# Selecting among crystals of space group P3m1 by maximum zone-centre phonon frequency without LO shift

Which of 13 crystals of space group P3m1 has a maximum zone-centre phonon frequency without LO shift of 722.17 cm⁻¹, within 20.00 cm⁻¹? To answer this, the maximum zone-centre phonon frequency without LO shift is calculated with r2SCAN in VASP for one candidate after another.

Previous calculations provide the mean nearest-neighbour distance for all candidates, summarised here.

```
candidate   mean nearest-neighbour distance (Å)
Cd3HgTeSe3                                2.688
SiGe3                                     2.423
GaSb3N4                                   2.071
GaInN2                                    1.998
InBP2                                     2.133
Al4Sb2AsP                                 2.504
BaMg2AsP                                  2.776
CaMg2AsP                                  2.689
Cd3HgSe4                                  2.662
AlIn3As3P                                 2.534
AlBSbP                                    2.163
Ga3AlN4                                   1.925
SrMg2AsP                                  2.736
```

For crystals of space group P3m1, earlier results indicate that the maximum zone-centre phonon frequency without LO shift is mostly lower where the mean nearest-neighbour distance is larger. The choice of candidates follows this trend.

First, SrMg2AsP is calculated, giving 302.17 cm⁻¹. The result is below the target. We therefore move to a crystal with a smaller mean nearest-neighbour distance, namely InBP2 (2.133 Å), which gives 712.35 cm⁻¹. With this result, the search for a crystal near 722.17 cm⁻¹ is complete.